## Finding the pressure that gives SnS2 (CdI2 type) the required lattice parameter c

The question is at which pressure the lattice parameter c of SnS2 (CdI2 type) reaches 5.81 Å, within 0.01 Å. We answer it with r2SCAN+D3(BJ) calculations in VASP. Keep in mind that the calculations are available at 0, 0.5, 1 and 1.5 GPa and at no other settings.

At 0 GPa, the result is 5.96 Å. The current value is too high, and pressure usually shortens the lattice parameters. This points to 0.5 GPa as the next setting. The run gives 5.87 Å. The last two runs suggest, by a straight line, a setting of about 0.83 GPa. At 1 GPa, the closest available, the result is 5.80 Å. That meets the target within the tolerance, which ends the search after three runs.